Looking for the pressure that puts the density of states near the Fermi level of CoNiIr2Si4 (Pm) at 0.404 states/eV per atom to within 0.005 states/eV per atom, using PBE calculations in VASP 6.6.1. The available settings are limited to 0, 4, 8 and 12 GPa, and the answer must be sought among these.

We started at 0 GPa and got 0.305 states/eV per atom. Since the first run already used an extreme setting and its value was too low, the search can only move one way. 8 GPa is next and gives 0.314 states/eV per atom. That moved toward the target but fell short, so a run further on at 12 GPa gives 0.406 states/eV per atom. Close enough to 0.404 states/eV per atom, so we're done.